Aim: find the biaxial strain in the (001) plane at which ZrHfO4 (P-4m2) has a volume per atom of 10.850 Å³, within 0.040 Å³. The runs use PET-MAD-S 1.6 in UPET. Runs can only be done at -2, -1, 0, +1 and +2 %. Nothing in between is available.

At 0 % the calculation returns 11.207 Å³. Current result too high. Physically, stretching a crystal usually gives it more volume. That points towards -2 %, which returns 10.861 Å³. This meets the target of 10.850 Å³ to within the tolerance, and the search ends.